Strain along [010] under uniaxial stress as a control parameter for the volume per atom of HfTiO4 (Pmmm)

For HfTiO4 (Pmmm), the strain along [010] under uniaxial stress is sought at which the volume per atom comes to 11.607 Å³, with a tolerance of 0.010 Å³. Each run is a PBE calculation in VASP 6.6.1. Calculations are available only at -1.5, -0.75, 0, +0.75 and +1.5 %.

A first calculation at 0 % yields 11.743 Å³.

So far the value is too high. It is known that stretching a crystal usually gives it more volume. The next run accordingly used -1.5 % and obtained 11.614 Å³. With this result inside the tolerance, the search is complete.